The search covers 10 crystals of four elements. Target: a volume per atom of 10.8 Å³, within 0.4 Å³. Each run is one vdW-DF-cx calculation in SIESTA for one candidate.

Each candidate has a known mean atomic mass, as follows:

| candidate | structure | mean atomic mass (u) |
|---|---|---|
| HfTiCN | P3m1 | 63 |
| Ta4WN4Cl4 | P3m1 | 85 |
| CoPt3Si3Ge | Pm | 100 |
| SrZr2PbO6 | P4/mmm | 57 |
| TaMoTe2S2 | P-6m2 | 99 |
| Zr2HfV2N5 | R-3m | 53 |
| WSnSe2S2 | P-6m2 | 87 |
| Ti2VMoSi4 | Pmm2 | 44 |
| Zr2HfTiO8 | C222 | 45 |
| Pb4Sb2Te2S5 | R-3m | 114 |

Earlier results for crystals of four elements give a useful rule. A higher mean atomic mass mostly comes with a larger volume per atom. So the mean atomic mass guides the choice. We start with Ta4WN4Cl4. The result is 16.6 Å³. The result is above the target. Next: a crystal with a lower mean atomic mass, namely Zr2HfV2N5 (53 u). Result: 10.5 Å³. So the search ends with this crystal, close enough to 10.8 Å³.